Search among crystals that contain arsenic for a target longitudinal speed of sound

This section searches 15 crystals that contain arsenic for a longitudinal speed of sound of 4.30 km/s, within 0.10 km/s. Each candidate is calculated in turn with PBE in VASP 6.6.1. Earlier calculations give the volume per atom for every candidate. They are listed below.

```
candidate             volume per atom (Å³)
Ga4SbAsP2 (Cm)                       23.72
BaZnAsF (P4/nmm)                     21.91
Na4VSbAs4 (I222)                     27.68
GaInAsP (I2_12_12_1)                 24.99
TiAs (rock salt)                     17.48
BeSiAs2 (I-42d)                      19.36
NiAs2 (fluorite)                     16.82
ZnGeAs2 (R3m)                        23.75
Ga5As2P3 (R3m)                       21.96
Al2AsN (P3m1)                        16.32
Al5GaAsP5 (Pmm2)                     21.28
B4AsPN2 (P3m1)                        9.36
GaInAsN (I2_12_12_1)                 19.45
In5Sb4As (I-4m2)                     35.11
LiMnAsO4 (I-4)                       14.08
```

The choice of candidates is guided by earlier results. For crystals that contain arsenic, those with a larger volume per atom mostly have a lower longitudinal speed of sound.

The search starts with Al5GaAsP5. The result is 7.07 km/s. This is above the target. The next crystal is In5Sb4As, whose volume per atom of 35.11 Å³ is larger. It gives 3.48 km/s. The target is higher than this. A smaller volume per atom is needed. Na4VSbAs4, with 27.68 Å³, yields 3.37 km/s. The value for Na4VSbAs4 moved away from the target. This shows that the volume per atom is only part of the picture. The search proceeds. We are below the target and go to a smaller volume per atom: the calculation for ZnGeAs2, with a volume per atom of 23.75 Å³, yields 4.30 km/s. The result matches the target of 4.30 km/s within the tolerance. The search ends with this crystal.